Among 12 crystals of space group R3, we want one whose transverse speed of sound is 1.620 km/s, within 0.100 km/s. The transverse speed of sound is calculated for each candidate in turn, with PBEsol in Quantum ESPRESSO.

Earlier calculations give the following volume per atom for each candidate.

| candidate | volume per atom (Å³) |
|---|---|
| Na2TaNbO6 | 11.83 |
| Ru4Si3Ge | 13.18 |
| Li2TaSbO6 | 10.43 |
| KHgAs3O6 | 19.33 |
| BaSr2Al3Si3H3 | 19.05 |
| LiHgAs3O6 | 19.00 |
| Co3PdSi4 | 11.37 |
| Y3GaO6 | 12.94 |
| Mg2TiGeO6 | 9.98 |
| Sc2AlInO6 | 11.01 |
| Mg2TiSiO6 | 9.46 |
| Ba2SrAl3Si3H3 | 19.72 |

The choice is guided by earlier results for crystals of space group R3, where a larger volume per atom usually came with a lower transverse speed of sound.

1. First up is Y3GaO6, with a transverse speed of sound of 3.328 km/s.
2. Above target, so on to KHgAs3O6, where the volume per atom is larger (19.33 Å³). It gives 1.266 km/s.
3. Linear estimate from the last two results: a volume per atom of about 18.23 Å³. Among the candidates left, LiHgAs3O6 is closest (19.00 Å³) and gives 1.616 km/s.

That matches the target of 1.620 km/s, and the search ends with this crystal.